# Matching a target substitution energy among sulfur-doped crystals

The aim is to find, among 12 sulfur-doped crystals, one whose substitution energy is 2.139 eV within 0.100 eV. Candidates are done one at a time, with MACE-MPA-0 in MACE 0.3.16.

Earlier calculations give the distance to the site's neighbours for each candidate. They are listed below.

| candidate | crystal structure | defect | mean distance to neighbours (Å) |
|---|---|---|---|
| AlGa3P2N2 | P3m1 | S-doped, cell of 32 atoms | 2.40 |
| TaNbN2 | Imm2 | S-doped, cell of 32 atoms | 2.36 |
| Al2GaN3 | C222 | S-doped, cell of 24 atoms | 2.25 |
| Cd5Te4Se | Cm | S-doped, cell of 30 atoms | 2.62 |
| Zr2N | P4_2/mnm | S-doped, cell of 24 atoms | 2.46 |
| Sc2InN3 | Immm | S-doped, cell of 30 atoms | 2.48 |
| Zr3CN | R3c | S-doped, cell of 30 atoms | 2.47 |
| GaAlN2 | P-4m2 | S-doped, cell of 32 atoms | 2.26 |
| Zn2Cd2Te3Se | R3m | S-doped, cell of 32 atoms | 2.63 |
| In7Sb2As5 | C2/m | S-doped, cell of 28 atoms | 2.87 |
| Ti2NbN3 | P-3m1 | S-doped, cell of 24 atoms | 2.33 |
| ZnGeAs2 | I-42d | S-doped, cell of 32 atoms | 2.49 |

For sulfur-doped crystals, earlier results link distance to the site's neighbours and substitution energy. A larger distance to the site's neighbours usually comes with a lower substitution energy. The next candidate is chosen on this basis.

S-doped Zn2Cd2Te3Se goes first and gives 0.044 eV. The result lies below the target. Next is S-doped Ti2NbN3, with a smaller distance to the site's neighbours of 2.33 Å. It gives 2.345 eV. By a straight line through the last two results, the target lies near a distance to the site's neighbours of 2.36 Å. S-doped TaNbN2 comes closest among the rest (2.36 Å) and gives 2.185 eV. This crystal is the one sought. No further candidates need checking.